# Worked solution: a target band gap among crystals of 5 elements

The task is to pick from 9 crystals of 5 elements one whose band gap is 2.22 eV, to within 0.04 eV. I run LAK calculations in VASP 6.6.1 for one candidate after another. I did not relax the structures again, as this had been done beforehand with HSE06. The table lists the mean atomic mass, which I already have for all candidates.

```
candidate               mean atomic mass (u)
Cd2SiGeAs2P2 (P1)                         67
Ba4ZrHfTi2O12 (I4/mmm)                    55
CuAg2C3S3N3 (Cm)                          38
Cd4SiGe3As4P4 (P1)                        70
Cd4Si3GeAs4P4 (P1)                        64
GaInCd4Ag2Se8 (Amm2)                      93
SrCaTiPtO6 (I-4)                          47
Ag3TeC3S2N3 (Cm)                          49
Cu2AgC3S3N3 (Cm)                          34
```

Earlier results for crystals of 5 elements show that those with a higher mean atomic mass mostly have a smaller band gap. I use this to choose the next candidate. I start with Cd4SiGe3As4P4, whose band gap comes out as 1.29 eV. Too low. I move to a lower mean atomic mass and choose CuAg2C3S3N3 (38 u), which gives 2.20 eV. That matches the target of 2.22 eV within the tolerance, so I stop here.